**Screening films with (100) faces for a target maximum atomic spin moment**

The candidates are 12 films with (100) faces. The goal is a maximum atomic spin moment of 1.451 μB, within 0.100 μB. Each candidate is calculated separately with PBEsol in GPAW with local orbitals. For each candidate, the density of states near the Fermi level is already known from earlier calculations. The table shows these values.

```
candidate,crystal structure,film,DOS within 0.2 eV of the Fermi level (states/eV per atom)
CoCu4(100),C2/m,11.0 Å,0.8
CaFe2AsP(100),I4mm,3.9 Å,1.0
TiVSiGe(100),–,"7 Å, V at the surface",0.8
FeCo(100),Cmmm,8.3 Å,1.0
CoRuSi2(100),P2_1,9.1 Å,0.5
TiRuO4(100),Cmmm,9.7 Å,0.6
InCo2Sb(100),P2_1,4.9 Å,1.2
FeCo4(100),C2/m,3.6 Å,1.2
CaMnSn(100),P4/nmm,8.9 Å,0.9
AlCo2Pt(100),I4/mmm,5.5 Å,1.4
CoCu(100),P4/nmm,3.6 Å,0.9
CuSnO2(100),I4mm,7.7 Å,0.5
```

Among films with (100) faces, a higher density of states near the Fermi level mostly goes with a larger maximum atomic spin moment. The search uses this to choose the next candidate.

1. The first candidate is CaMnSn(100). Its maximum atomic spin moment comes out as 3.240 μB.
2. The value is too high. CoRuSi2(100) is calculated next, because its density of states near the Fermi level of 0.5 states/eV per atom is lower. The result is 0.001 μB.
3. The last two results define a straight line in density of states near the Fermi level. This line meets the target near 0.7 states/eV per atom. TiRuO4(100) is nearest to that, at 0.6 states/eV per atom, and gives 1.318 μB.
4. The value is too low. CoCu4(100) is calculated next, because its density of states near the Fermi level of 0.8 states/eV per atom is higher. The result is 1.533 μB.

This crystal is the one that was looked for. The search ends here.